Among 12 crystals that contain scandium, we seek one whose effective electron mass is 1.227 mₑ, to within 0.040 mₑ. Each candidate is calculated in turn with PBEsol, using VASP. Earlier calculations provide the minimum direct gap for every candidate. These values are collected below.

| candidate | minimum direct gap (eV) |
|---|---|
| LaSc2BiO6 (I-42m) | 2.251 |
| YScGaN3 (P3m1) | 1.717 |
| Sc5B2N7 (R3m) | 1.983 |
| Sc2SnO5 (Pnma) | 2.999 |
| ScAl2GaSe6 (R3) | 0.903 |
| ScAlIn2N4 (I-4) | 1.903 |
| ScAsO4 (Cmmm) | 0.784 |
| K2ScAuCl6 (Fm-3m) | 2.429 |
| ScAuGe (half-Heusler) | 0.855 |
| LaScO3 (Pnma) | 3.935 |
| LaScAl2O6 (I-42m) | 3.065 |
| ScAl4InN6 (P3m1) | 1.612 |

For crystals that contain scandium, earlier results indicate that the effective electron mass is mostly larger where the minimum direct gap is larger. The choice of candidate is guided accordingly.

The first calculation, for Sc2SnO5, yields an effective electron mass of 0.595 mₑ.

The value lies below the target, which points to a crystal with a larger minimum direct gap. For LaScO3, with 3.935 eV, the result is 1.232 mₑ.

This crystal is therefore the one sought, and the search ends here.